**Selecting from crystals of space group Cmc2_1 that contain nitrogen by mean nearest-neighbour distance**

Given 9 crystals of space group Cmc2_1 that contain nitrogen, we look for one whose mean nearest-neighbour distance equals 2.1115 Å within 0.0200 Å, calculating candidates one by one with MACE-MPA-0 in MACE 0.3.16. Known values of the mean atomic mass for the candidates are as follows.

| candidate | mean atomic mass (u) |
|---|---|
| Al2BN3 | 18 |
| ZrMo2N3 | 54 |
| Ti2SN2 | 31 |
| Ge2N2O | 38 |
| NaGe2N3 | 35 |
| AlIn2N3 | 50 |
| ScIn2N3 | 53 |
| TaZn2N3 | 59 |
| AlB2N3 | 15 |

The choice is guided by a trend seen in earlier results for crystals of space group Cmc2_1 that contain nitrogen: a higher mean atomic mass mostly comes with a larger mean nearest-neighbour distance.

We begin with NaGe2N3 and obtain 1.9330 Å. This is too low, so a crystal with a higher mean atomic mass is tried next: AlIn2N3, whose mean atomic mass is 50 u. It gives 2.0413 Å. The result falls short of the target. We therefore choose ZrMo2N3, whose mean atomic mass is higher (54 u), and obtain 2.1747 Å. Linear estimate from the last two points: a mean atomic mass of about 52 u. The closest remaining candidate is ScIn2N3, at 53 u, which gives 2.1420 Å. The search for a crystal with 2.1115 Å ends without a match. The rule and the results so far place the required mean atomic mass between 50 u and 53 u. No untried candidate has mean atomic mass in this range. The closest of the computed values was that of ScIn2N3, namely 2.1420 Å.